At which biaxial strain in the (0001) plane does MgZnO2 (P-6m2) reach a band gap of 2.861 eV, within 0.020 eV? We settle this with GLLB-SC calculations done in GPAW 26.7.0. Before these calculations, the structures had already been relaxed with PBEsol. We can run the calculation at -2, -1, 0, +1 and +2 %, but not at settings between these values.

A first run at 0 % yields 3.049 eV. This is too high. A single run says nothing about which way the value moves, so we tried -2 % as well and got 3.310 eV. Drawing a straight line through the last two results puts the target at roughly +1.4 %. The next run was therefore at +1 %, the nearest available setting, and gives 2.942 eV. From a linear estimate through the last two points, the target lies near +1.7 %. We ran the closest available setting, +2 %, and obtained 2.847 eV. That meets the target of 2.861 eV within the tolerance, which ends the search after four runs.